A search among crystals of three elements for a prescribed band gap on the k-point mesh

Which of 11 crystals of three elements has a band gap on the k-point mesh of 2.6 eV, within 0.1 eV? The candidates are calculated one by one with PBE+U in VASP. A gap below 0.1 eV counts as zero.

The mean atomic mass of each candidate is already known and is listed below.

```
candidate,mean atomic mass (u)
BaV3O6 (R3m),38.61
Eu2ReTc3 (P6_3/mmc),130.19
V2Cu3O8 (P-1),32.35
Na3NiF6 (P2_1/c),24.17
VMoO5 (P4/n),32.41
GdCo2Ge (Pnma),86.94
Ta2Fe2O7 (I4_1/amd),53.23
GdYNi7 (R-3m),73.00
MgCoF5 (C2/c),25.46
BaMn3O4 (R-3c),45.77
CrAgF4 (P2/c),39.31
```

The choice is guided by earlier results for crystals of three elements, in which those with a higher mean atomic mass mostly have a smaller band gap on the k-point mesh.

The first candidate is GdYNi7, whose band gap on the k-point mesh comes out as 0.0 eV. With the value too low, Na3NiF6 is chosen next for its lower mean atomic mass of 24.17 u. Its result is 2.6 eV. This crystal is the one looked for, and no further candidates need to be examined.